Using PBE+D3(BJ) in VASP, we look for the strain along [010] under uniaxial stress that brings the transverse strain of Ti2As3P2I3 (Cm) to 0.6 %, within 0.1 %. We treat the settings as a discrete list: -3, -1.5, +1.5 and +3 %. A run at any value outside this list is not possible.

A first calculation at +3 % gives -1.0 %. So far the result is too low. We know that a crystal that is stretched in one direction usually shrinks across it. This points us to -1.5 %, and the run there gives 0.5 %. We are now within the tolerance, so no further run is needed. The search takes two runs in total.